We search for the strain along [100] under uniaxial stress that brings the Fermi velocity of VNi2 (Immm) to 3.498 ×10⁵ m/s within 0.020 ×10⁵ m/s, using r2SCAN in the unnamed code. We can run calculations only at -2, -1, 0, +1 and +2 %.

We start at 0 % and obtain 3.621 ×10⁵ m/s. Too high. Since one point does not fix the direction, a second run at +1 % follows and yields 3.494 ×10⁵ m/s.

This is close enough to 3.498 ×10⁵ m/s to meet the tolerance, so no further runs follow. Interpolating between the runs, exactly 3.498 ×10⁵ m/s would occur at about +0.97 %.